A formation energy of -2.876 eV/atom, within 0.080 eV/atom, is wanted from one of 12 crystals of space group P3. Calculations with MACE-MPA-0+D3(BJ) in MACE test the candidates one after another.

From earlier calculations, the candidates have these volumes per atom:

| candidate | volume per atom (Å³) |
|---|---|
| SiGeSn2O8 | 19.77 |
| Al4TeSe2S | 25.21 |
| SbAsI3Cl3 | 36.02 |
| Na3S2O | 18.54 |
| Si2GeSnO8 | 18.29 |
| GaSbI3Cl3 | 34.57 |
| Ba2SrSi6N2O12 | 13.58 |
| Si3GeO8 | 16.23 |
| Na4TeSeO6 | 14.58 |
| Si2GeCO8 | 13.95 |
| BiSbI3Cl3 | 37.54 |
| BaNa2MgPNO8 | 12.09 |

Among crystals of space group P3, those with a larger volume per atom mostly have a higher formation energy, according to earlier results. The search follows this. GaSbI3Cl3 is tried first. Its formation energy is -0.935 eV/atom. Since the value is too high, the next candidate has a smaller volume per atom. That is Ba2SrSi6N2O12, with 13.58 Å³. Its result is -2.905 eV/atom. So this crystal is the one. The search took two runs.